# A search among films that contain platinum for a target density of states near the Fermi level

The aim is to identify which of 9 films that contain platinum has a density of states near the Fermi level of 1.375 states/eV per atom, to within 0.040 states/eV per atom. The density of states near the Fermi level is calculated with PBE in GPAW, one candidate at a time. The following table lists the mean nearest-neighbour distance of the candidates, taken from earlier calculations.

| candidate | crystal structure | film | mean nearest-neighbour distance (Å) |
|---|---|---|---|
| PtTeSe(11-20) | P3m1 | 7.8 Å | 2.5387 |
| Pt4SiGe(010) | C2/m | 8.0 Å | 2.4386 |
| PdPtSi2(010) | P2_1/m | 5.3 Å | 2.4055 |
| NiPtSiGe(110) | P4mm | 9.5 Å | 2.4229 |
| VPt2(001) | Immm | 4.2 Å | 2.7376 |
| PtIrSiGe(010) | P2_1/m | 3.7 Å | 2.3782 |
| ZrPtGe2(100) | Pmn2_1 | 4.1 Å | 2.6475 |
| CoPtSiGe(100) | P2_1 | 14.4 Å | 2.3784 |
| AuPt2(111) | – | 7 Å, Pt at the surface | 2.8786 |

Among films that contain platinum, a larger mean nearest-neighbour distance has generally been found to accompany a higher density of states near the Fermi level in earlier results. The selection of candidates is guided accordingly.

Starting with CoPtSiGe(100), the calculated density of states near the Fermi level is 0.567 states/eV per atom. Since the result falls short of the target, the next candidate is chosen with a larger mean nearest-neighbour distance. This is ZrPtGe2(100), with a mean nearest-neighbour distance of 2.6475 Å, and its calculation yields 0.546 states/eV per atom. The result for ZrPtGe2(100) moved away from the target, contrary to the rule of thumb, which shows that the mean nearest-neighbour distance is not the only factor. Since the result falls short of the target, the next candidate is chosen with a larger mean nearest-neighbour distance. This is AuPt2(111), with a mean nearest-neighbour distance of 2.8786 Å, and its calculation yields 1.353 states/eV per atom. As this value is within the tolerance of the target, the search is concluded, and this crystal is the one sought.